**The minimum direct gap of TaAlPb2O6 (P4/mmm) as a function of biaxial strain in the (001) plane**

The task is to find the biaxial strain in the (001) plane that brings the minimum direct gap of TaAlPb2O6 (P4/mmm) to 1.90 eV within 0.01 eV. To this end, calculations were performed with r2SCAN in VASP. The runs are restricted to -1, -0.5, 0, +0.5 and +1 %, and no other settings are available.

The initial run was made at -1 % and produced 1.94 eV.

The first run used the setting at one end of the range, and its value came out too high. That leaves only the settings on one side, so -0.5 % is tried next. It gives 1.90 eV.

The search is therefore complete, having required two runs in total.